The task is to find which of 13 crystals that contain caesium has a band gap of 0.687 eV, within 0.100 eV. The band gap is calculated for one candidate at a time, with WC in FLEUR MaX-R8.1. All structures had been relaxed with r2SCAN before the properties were calculated with a different method. For each candidate, the mean atomic mass is known in advance, as the following table shows.

| candidate | structure | mean atomic mass (u) |
|---|---|---|
| CsGeI3 | cubic perovskite | 117.25 |
| CsPbBr3 | Pnma | 115.96 |
| CsGeI2Br | P4/mmm | 107.85 |
| Cs3Bi | Fm-3m | 151.93 |
| CsPbI2Br | P4/mmm | 134.76 |
| CsBi2 | cubic Laves | 183.62 |
| Cs2AgBiBr6 | Fm-3m | 106.21 |
| Cs2AgAsBr6 | Fm-3m | 92.80 |
| CsSnBr3 | cubic perovskite | 98.27 |
| Cs2SnBr6 | Fm-3m | 95.99 |
| CsMgF3 | cubic perovskite | 42.84 |
| CsAu3Se2 | P-3m1 | 146.96 |
| CsH | CsCl type | 66.96 |

Within crystals that contain caesium, those with a higher mean atomic mass have in earlier results mostly shown a smaller band gap, so the mean atomic mass serves as a guide when choosing among the candidates. Beginning with CsSnBr3, we find a band gap of 0.428 eV. The value is too low. A lower mean atomic mass should help, so we take Cs2AgAsBr6, whose mean atomic mass is 92.80 u, and obtain 0.666 eV. This crystal satisfies the target of 0.687 eV, which ends the search.